## Tuning the mean nearest-neighbour distance of Ga2In2SbP3 (Amm2) by strain along [100] under uniaxial stress

Using VASP 6.6.1 with PBE+D4, we searched for the strain along [100] under uniaxial stress that brought the mean nearest-neighbour distance of Ga2In2SbP3 (Amm2) to 2.4575 Å, within a tolerance of 0.0006 Å. Only the settings -2.4, -1.6, -0.8 and 0 % were available for the calculations.

A first calculation was performed at 0 % and yielded 2.4618 Å. It is known that stretching a crystal usually moves its atoms apart. As the current value was too high, -1.6 % was tried next and yielded 2.4532 Å. A linear estimate from the last two runs placed the target near -0.80 %. The run at -0.8 %, the closest available setting, yielded 2.4574 Å. This met the target of 2.4575 Å within the tolerance, completing the search after three runs.